I wanted to find the biaxial strain in the (001) plane at which GaInP2 (P-4m2) has a minimum direct gap of 0.80 eV, give or take 0.01 eV, and used LDA in GPAW 26.7.0 to get there. I can only run the calculations at 0, +0.8, +1.6 and +2.4 %, so the answer has to come from one of those settings.

First I tried 0 %. That gives 0.93 eV. With the first run placed at one end of the range of settings and its result too high, all remaining candidates lie on a single side. Among them, +1.6 % comes next, and it gives 0.86 eV. From a linear estimate on the last two runs, the target should be at about +2.97 %. I went with +2.4 %, the nearest option, and it gives 0.80 eV. That falls inside the tolerance, and the search took three runs in total.